# Biaxial strain in the (0001) plane required for a given effective hole mass of WMoSe4 (P-6m2)

At which biaxial strain in the (0001) plane does the effective hole mass of WMoSe4 (P-6m2) equal 0.869 mₑ, within 0.007 mₑ? LDA calculations in PySCF are used to answer this. The crystal structures had been relaxed with r2SCAN+D3(BJ) before these calculations. Runs are available at -1, 0, +1 and +2 % and at no intermediate or further settings.

The run at +2 % is the first and gives 0.778 mₑ.

With the first run at the edge of the range giving too low a value, the search could only move in one direction. 0 % was therefore used next and gave 0.868 mₑ.

The result is within the tolerance, which ends the search. In total, two runs were needed.